Find which of 10 crystals of four elements has a density within 0.2 g/cm³ of 3.0 g/cm³. Each candidate is calculated in turn, using vdW-DF2 in VASP.

For every candidate the mean atomic mass is known in advance:

| candidate | mean atomic mass (u) |
|---|---|
| ZrNb3Al2C2 (P3m1) | 55.99 |
| MgZnC2N4 (P2/m) | 21.22 |
| ZrHf3Al2C2 (P3m1) | 88.09 |
| Sr2LaNbO6 (Fm-3m) | 50.30 |
| ZrTa3Al2C2 (P3m1) | 89.01 |
| Cs2Rb2Br2O (I4/mmm) | 87.51 |
| Sr2ScNbO6 (Fm-3m) | 40.91 |
| Rb2Li2Br2O (I4/mmm) | 51.52 |
| Rb2K2Br2O (I4/mmm) | 60.71 |
| Mg3ZnC4N8 (R-3m) | 18.65 |

Earlier results suggest that, for crystals of four elements, a higher mean atomic mass usually comes with a higher density, so we choose accordingly. Starting with ZrNb3Al2C2, the calculated density is 5.8 g/cm³. Too high. We therefore take MgZnC2N4, whose mean atomic mass is lower (21.22 u), and obtain 3.1 g/cm³. This is the crystal we were looking for, so the search ends here.